## Search among crystals that contain scandium for a target band gap

Sought is the crystal among 9 crystals that contain scandium with a band gap of 1.739 eV, within 0.200 eV. The band gap is calculated one candidate at a time with r2SCAN in VASP. The crystal structures were relaxed with PBEsol before these calculations.

The following table gives the mean atomic mass of each candidate, known in advance.

| candidate | structure | mean atomic mass (u) |
|---|---|---|
| ScHfH4 | R-3m | 38 |
| ScSnSbTe4 | F222 | 114 |
| Sc2Ti2O7 | C2/m | 27 |
| La4LuSc3Si4 | C2/m | 81 |
| CaScPbBiO6 | F-43m | 60 |
| YScAlN3 | Imm2 | 34 |
| Sc2AlGa3N6 | Cm | 34 |
| ScV3As5 | P-62m | 64 |
| LaScHf2O7 | C2 | 59 |

In choosing among the candidates, use is made of the observation that, for crystals that contain scandium, a higher mean atomic mass mostly goes with a smaller band gap. A band gap of 4.663 eV is obtained for LaScHf2O7, the first candidate. This is too high, so a crystal with a higher mean atomic mass is taken next: La4LuSc3Si4, with 81 u. It gives 0.000 eV. The linear estimate based on the last two results is a mean atomic mass of 73 u. ScV3As5, with 64 u, is the closest candidate left, and 0.000 eV is obtained. Since the value is too low, CaScPbBiO6 is calculated next for its lower mean atomic mass of 60 u. The result is 2.705 eV. No crystal meeting the target of 1.739 eV was found. The results and the search rule place the required mean atomic mass in the interval from 60 u to 64 u, and this interval is not reached by any candidate not yet computed. The result closest to it was that of CaScPbBiO6, with 2.705 eV.